Which of 10 crystals of space group R-3m has a band gap of 2.18 eV, within 0.06 eV? The band gap is calculated with LDA in ABINIT, one candidate at a time. The structures were not relaxed with the same method: that step was done earlier with PBE.

We already know the mean atomic mass of all candidates:

```
candidate	mean atomic mass (u)
AlAgO2	42
AgBiO2	87
Ta8C5	116
Bi	209
TaAl	104
NaBiO2	66
KYS2	48
ZrWC2	75
RbBiO2	82
ZrNbC2	52
```

Since earlier results for crystals of space group R-3m show the band gap mostly falling as the mean atomic mass rises, we choose candidates with this in mind.

1. Starting with NaBiO2, we find a band gap of 0.93 eV.
2. Too low. We therefore choose KYS2, whose mean atomic mass is lower (48 u), and find 2.16 eV.

We have found the crystal we were looking for, which ends the search.